Using MACE-MPA-0+D3(BJ) in MACE, we calculate the formation energy of 12 crystals of space group P3m1 that contain arsenic one by one until a value of -0.3859 eV/atom, within 0.0100 eV/atom, is found.

The table below lists the volume per atom of the candidates, as obtained in earlier calculations.

```
candidate   volume per atom (Å³)
AlGa2AsP2                  21.03
Al3Sb2As                   26.64
Mg2AsCl                    22.74
Ga5InAs6                   23.88
AlGaInAs3                  24.59
In6SbAs2P3                 28.13
Ga4SbAs2P                  23.66
Al2SbAs                    25.53
In4SbAs2P                  29.38
Al4SbAs2P                  23.40
Al5Ga3As8                  22.93
Ga2AsN                     16.70
```

Earlier results for crystals of space group P3m1 that contain arsenic show that those with a larger volume per atom mostly have a higher formation energy. This tendency guides the choice among the candidates.

The search begins with Al4SbAs2P. Its formation energy is -0.3425 eV/atom. With the result above the target, we continue with Al5Ga3As8, whose volume per atom is smaller at 22.93 Å³. It gives -0.3844 eV/atom. No further crystals need to be examined, since this one meets the target within the tolerance.